Target strain normal to the plane of Ta2C (CdI2 type): scan over biaxial strain in the (0001) plane

The task was to find the biaxial strain in the (0001) plane at which the strain normal to the plane of Ta2C (CdI2 type) reached 0.8 %, within 0.1 %. This was answered with calculations using MS2 in VASP. Calculations were possible only at -2, -1, +1 and +2 %, so the search was restricted to these settings.

At -1 %, the first calculation gave 0.6 %.

So far the value had been too low. It is established that a crystal that is stretched in a plane usually gets thinner across it, so -2 % was chosen for the next run, and it gave 1.2 %.

The target of 0.8 % lay between the results for -2 % and -1 %, but neither came within the tolerance. The closest was -1 %, with 0.6 %. A straight line between the two results reached the target at about -1.3 %.